**Picking from sheets that contain sulfur by energy above the bulk**

Among 11 sheets that contain sulfur I want to find one with an energy above the bulk of 0.472 J/m², within 0.005 J/m². The energy above the bulk is computed with rev-vdW-DF2 in CP2K for one candidate after another. From earlier calculations I already know the mean nearest-neighbour distance of each candidate:

```
candidate          form  mean nearest-neighbour distance (Å)
HfS2           4 layers                               2.5424
HfTeS          4 layers                               2.6648
Sn2SeS3        2 layers                               2.6434
TaWS4      single layer                               2.4303
ReMoSe2S2  single layer                               2.4421
Sn2Se3S    single layer                               2.6973
HfSnSe2S2      2 layers                               2.6010
ZrSnSe2S2      2 layers                               2.6367
GeSnS4         2 layers                               2.2937
W2Te3S         2 layers                               2.5812
PtSnS4     single layer                               2.4459
```

Earlier results tell me that, for sheets that contain sulfur, the energy above the bulk mostly goes down when the mean nearest-neighbour distance goes up. This guides which candidate I try next.

To begin, I calculate HfS2 and obtain an energy above the bulk of 0.368 J/m².

That is too low, so I turn to a crystal with a smaller mean nearest-neighbour distance: TaWS4, at 2.4303 Å. It gives 0.506 J/m².

From a linear estimate based on the last two results, the target should lie near a mean nearest-neighbour distance of 2.4579 Å. The closest remaining candidate is PtSnS4 (2.4459 Å). It gives 0.374 J/m².

The result is too low. The next candidate should have a smaller mean nearest-neighbour distance, so I take ReMoSe2S2, with 2.4421 Å, and obtain 0.462 J/m².

So the search finds nothing. My results, read together with the rule behind the search, put the wanted mean nearest-neighbour distance between 2.4303 Å and 2.4421 Å, yet I have no untried candidate in that range. For reference, the closest value was the one for ReMoSe2S2, 0.462 J/m².